### Search over pressure for a prescribed volume per atom of Ge5Se3S2 (C2/m)

Using VASP 6.6.1 with r2SCAN, we determined which pressure brings the volume per atom of Ge5Se3S2 (C2/m) to 20.80 Å³, allowing a deviation of 0.02 Å³. Runs are available at 0, 0.5, 1 and 1.5 GPa and at no other settings.

A calculation at 0 GPa gives a value of 21.11 Å³. The value obtained so far is too high. Since pressure lowers the volume per atom, the next run was made at 1 GPa, which gives 20.79 Å³. This lies within the tolerance, and the search ends here. Exactly 20.80 Å³ would be expected near 0.969 GPa, as estimated by interpolation between the runs.